**Workflow record: strain normal to the plane of Tl8Te2SeC4S (R3m) controlled by biaxial strain in the (11-20) plane**

The aim was to find the biaxial strain in the (11-20) plane at which the strain normal to the plane of Tl8Te2SeC4S (R3m) reached -0.72 %, within 0.10 %. Calculations with PET-OMat-S+D3(BJ) in UPET 0.3.1 were used to answer this. Runs were possible only at the following settings: -2, -1, +1 and +2 %.

Starting at -1 %, the calculated value was 0.68 %. At this point the result was too high. It is known that a crystal that is stretched in a plane usually gets thinner across it. The search therefore moved to +1 %, which gave -0.67 %. The tolerance was met at this point, and the search ended.